### Matching a set band gap within crystals that contain indium

For 16 crystals that contain indium, the question is which one has a band gap of 1.967 eV, give or take 0.200 eV. The band gap of each candidate is calculated in turn with HSE06@PBE in GPAW 26.7.0. These calculations start from structures that had already been relaxed with PBEsol. Below, each candidate is shown with its mean atomic mass, which is available in advance.

| candidate | structure | mean atomic mass (u) |
|---|---|---|
| Al2GaIn3N6 | P31m | 46.0 |
| AlIn3N4 | C2/m | 53.4 |
| Al2Ga5InP8 | I-4 | 47.8 |
| AlIn3AsP3 | Aem2 | 67.4 |
| Sr2TaInO6 | I4/m | 56.7 |
| YAl2Ga2InN6 | P1 | 40.1 |
| In2CdSe4 | Aem2 | 94.0 |
| Al2In2As3P | Cm | 67.4 |
| AlIn4BN6 | P3m1 | 48.4 |
| MgGaInO4 | R3m | 39.0 |
| In4SiSnO10 | Amm2 | 47.9 |
| Na10In2Se7S | Pm | 52.2 |
| GaInF6 | R-3 | 37.3 |
| Al2GaInO6 | Pm | 33.5 |
| Al2InSbP2 | I-4m2 | 58.7 |
| InBN2 | R3m | 38.4 |

The choice of candidates follows a pattern seen in earlier results for crystals that contain indium: a higher mean atomic mass mostly comes with a smaller band gap. Starting with AlIn3N4, the calculation gives 1.616 eV. With the result too low, AlIn4BN6 follows, having a lower mean atomic mass of 48.4 u. It gives 1.099 eV. Contrary to the rule of thumb, AlIn4BN6 took the value further from the target. Clearly mean atomic mass does not decide everything, and the search continues. Since the value is below the target, a candidate with a lower mean atomic mass is chosen: YAl2Ga2InN6, at 40.1 u. Its result is 3.146 eV. Following a straight line through the previous two results, a mean atomic mass of about 44.9 u should hit the target. The candidate nearest to that is Al2GaIn3N6 (46.0 u), giving 1.862 eV. The search ends here, since this crystal meets the target of 1.967 eV.